Determination of the pressure that yields a target mean nearest-neighbour distance in Y2HfGeO7 (Cm)

At which pressure does the mean nearest-neighbour distance of Y2HfGeO7 (Cm) come to 1.9660 Å, within 0.0008 Å? This is determined from PET-MAD-S 1.6 calculations carried out in UPET. Within the present scheme, calculations are possible exclusively at 0, 2.5, 5, 7.5 and 10 GPa.

The initial run is made at 0 GPa and yields 1.9705 Å. The current value is too high. It is known that pressure usually brings the atoms closer together. The search therefore moves to 2.5 GPa, which yields 1.9656 Å. Since this is within the tolerance, the search terminates here, having required two runs. Interpolation between the runs places the setting for exactly 1.9660 Å at about 2.30 GPa.